Task: find the pressure that brings the minimum direct gap of HfGeO4 (I4_1/a) to 4.283 eV (tolerance 0.020 eV). Method: LDA, program: GPAW. Before these calculations, the structures were relaxed with r2SCAN. The set of settings for which results can be obtained is limited to 0, 5, 10 and 20 GPa.

First run: 10 GPa, result 4.486 eV. Since the value exceeds the target and one run gives no direction, the next run is at 5 GPa. The result is 4.388 eV. A line through the last two points meets the target at about −0.4 GPa. The run at 0 GPa, the nearest setting, yields 4.279 eV. This meets the target 4.283 eV within the tolerance. The search ends, having taken three runs.